# Finding the biaxial strain in the (010) plane that gives Ta2PN2Cl (Pc) a chosen in-plane stress

Calculations with PET-MAD-S 1.6 in UPET seek the biaxial strain in the (010) plane at which the in-plane stress of Ta2PN2Cl (Pc) equals 5.01 GPa, within 0.60 GPa. The possible settings are -2, -1, +1 and +2 %. Values between them were not calculated.

A first calculation at -1 % yields -2.96 GPa.

The last result was too low. In general, more stretching needs more tensile stress. This led to +2 % as the next setting, with a result of 5.41 GPa.

The value is within the tolerance of the target, so the search stopped.

Between the runs, an interpolation puts exactly 5.01 GPa at about +1.86 %.